The target is a density of 13.478 g/cm³ for W2MoN3 (P-6m2), with a tolerance of 0.040 g/cm³. The setting varied is the biaxial strain in the (0001) plane. Each run uses PET-MAD-S 1.6 in UPET. Calculations could be carried out at -2, -1, 0, +1 and +2 % and at no other settings.

The starting point is 0 %. It gives 13.838 g/cm³. The value obtained so far is too high. Since stretching a crystal usually lowers its density, the search moves to +1 %. This run gives 13.666 g/cm³. A straight line through the last two runs reaches the target at about +2.1 %. The nearest available setting is +2 %. It gives 13.503 g/cm³. The result falls within the tolerance. In total, the search took three runs.